I now ask what biaxial strain in the (001) plane brings the minimum direct gap of SiSn3O8 (C2/m) to 1.15 eV, allowing a tolerance of 0.01 eV. To find out, I carried out a series of PBEsol calculations in VASP 6.6.1. Calculations are available only at the following settings: -1, -0.5, 0, +0.5 and +1 %.

The first run, at 0 %, gives 1.27 eV. The value is above the target, and a single run does not show which way to go. A second calculation at +1 % gives 1.14 eV. The result falls within the tolerance, and two runs were enough to reach it. By interpolation, the setting that gives exactly 1.15 eV lies near +0.923 %.